### Finding the biaxial strain in the (001) plane at which SnO2 (rutile) reaches a target band gap

This search varies the biaxial strain in the (001) plane for SnO2 (rutile) until its band gap comes within 0.02 eV of 2.15 eV. Each run uses r2SCAN+D3(BJ) in VASP. Runs are possible only at -4.5, -3, -1.5 and 0 %.

A run at 0 % opens the search with 1.81 eV.

The first run sits at an end of the available range, and its value is too low. This leaves settings on one side only. The next run uses -3 % and gives 2.14 eV.

With this result inside the tolerance, the search ends. It takes two runs in all.